The target is a phonon-limited resistivity at 300 K of 7 μΩ cm, within 1 μΩ cm. The candidates are 14 elemental crystals. They are calculated one after the other with PBEsol in ABINIT. Below are the candidates with their Fermi velocity, taken from earlier calculations.

| candidate | mean Fermi velocity (×10⁵ m/s) |
|---|---|
| Rh (fcc) | 6.21 |
| Sr (bcc) | 2.88 |
| Os (hcp) | 7.99 |
| Rb (fcc) | 7.18 |
| Rb (bcc) | 7.29 |
| Rh (hcp) | 4.15 |
| Ta (bcc) | 6.10 |
| Ti (fcc) | 3.56 |
| Cu (fcc) | 10.71 |
| Au (I4/mmm) | 13.41 |
| Re (fcc) | 7.42 |
| Na (bcc) | 10.64 |
| Zr (fcc) | 5.07 |
| Ag (P6_3/mmc) | 13.68 |

For elemental crystals, Fermi velocity and phonon-limited resistivity at 300 K mostly move in opposite directions in earlier results. A higher Fermi velocity thus points to a lower phonon-limited resistivity at 300 K. This rule is limited to elemental crystals. We start with Re, which gives 10 μΩ cm. This is too high. The next candidate should have a higher Fermi velocity. Os, at 7.99 ×10⁵ m/s, gives 7 μΩ cm. The result matches the target within the tolerance. The search ends with this crystal after two runs.